Matching a Debye temperature specification within crystals that contain gallium

Using SevenNet with SevenNet-0, 9 crystals that contain gallium are screened one at a time for a Debye temperature of 181.84 K, within 10.00 K. Earlier calculations give the volume per atom for every candidate, as listed below.

\begin{tabular}{lrr}
\hline
candidate & structure & volume per atom (Å³) \\
\hline
GaP & zinc blende & 20.88 \\
Al2Ga4AsN5 & P3m1 & 13.09 \\
MnGaNiRh & Pmmm & 13.35 \\
AlGa2In3N6 & Cm & 13.63 \\
AlGaSbAs & R3m & 26.99 \\
AlGa2Ag3Se6 & C2 & 25.65 \\
YGa4N5 & R-3m & 10.82 \\
Ga4As3P & Amm2 & 22.94 \\
AlGa2InSb4 & Pmm2 & 31.70 \\
\hline
\end{tabular}

As earlier results for crystals that contain gallium show, a larger volume per atom usually means a lower Debye temperature. Candidates are chosen with this in mind.

1. First up is AlGa2In3N6, at 461.92 K.
2. The value is above target. A larger volume per atom should help, so AlGa2InSb4 (volume per atom 31.70 Å³) was run next and gives 179.99 K.

The crystal meets the requirement, so no further candidates are checked. Total: two runs.